The aim is to find, among 10 crystals of space group P-6m2, one with an elastic constant C33 of 824 GPa within 30 GPa. Candidates are calculated one by one using PBEsol in the unnamed plane-wave code.

For reference, the table below lists the mean nearest-neighbour distance of every candidate, taken from earlier calculations.

| candidate | mean nearest-neighbour distance (Å) |
|---|---|
| Mo2AsN | 2.28 |
| AlGaIn2Se6 | 2.57 |
| Ta4NbC5 | 2.25 |
| Cu3Pd3Sn2 | 2.68 |
| TaW2N3 | 2.19 |
| Nb2VCN2 | 2.15 |
| SrMgGe | 2.92 |
| TaNi6Si4 | 2.28 |
| SrMgSi | 2.90 |
| Pt3Ru3W2 | 2.70 |

Earlier results for crystals of space group P-6m2 show that those with a larger mean nearest-neighbour distance mostly have a lower elastic constant C33, and this guides the choice of the next candidate.

1. The first candidate is Ta4NbC5, with a calculated elastic constant C33 of 766 GPa.
2. Since the value is too low, TaW2N3 is tried next because of its smaller mean nearest-neighbour distance of 2.19 Å. Its result is 747 GPa.
3. This goes against expectation: TaW2N3 brings the value further from the target, so factors other than the mean nearest-neighbour distance play a part. The search proceeds. As the value falls short of the target, a crystal with a smaller mean nearest-neighbour distance is chosen next. This is Nb2VCN2, at 2.15 Å, and the result is 833 GPa.

This is the crystal the search was looking for, so it ends here.